### Searching crystals of space group C2/m for one with a wanted formation energy

I looked for a crystal with a formation energy of -0.5985 eV/atom, within 0.0600 eV/atom, among 14 crystals of space group C2/m, working through them one at a time with r2SCAN in VASP 6.6.1.

From earlier calculations, the mean nearest-neighbour distance of each candidate is already known, as the table below shows.

```
candidate    mean nearest-neighbour distance (Å)
Nb2MoN3                                    2.152
CaAs3                                      2.582
CaTaPd4P4                                  2.381
Zr2W3Si4                                   2.615
NiCuPd2Sn4                                 2.609
MnCr3Co4Ge4                                2.444
MnH4Br2O2                                  1.411
Pt2W3Si4                                   2.585
ScTaPb2O6                                  2.129
Ge5TeSe4                                   2.755
Ge4Sn                                      2.490
Sc2Al3InN6                                 2.153
Ti2W5                                      2.712
ZrTaN2                                     2.221
```

The choice was guided by earlier results for crystals of space group C2/m, where those with a larger mean nearest-neighbour distance mostly also have a higher formation energy. I started with Ge4Sn, whose formation energy came out at 0.0342 eV/atom. To bring the value down, the next candidate needed a smaller mean nearest-neighbour distance, so I took ZrTaN2 (2.221 Å), which gave -1.5781 eV/atom. A linear estimate from the last two results gives a mean nearest-neighbour distance of roughly 2.384 Å, so I took CaTaPd4P4, the nearest of those left at 2.381 Å, and got -0.5855 eV/atom. This is therefore the crystal the search was meant to find, reached after three runs.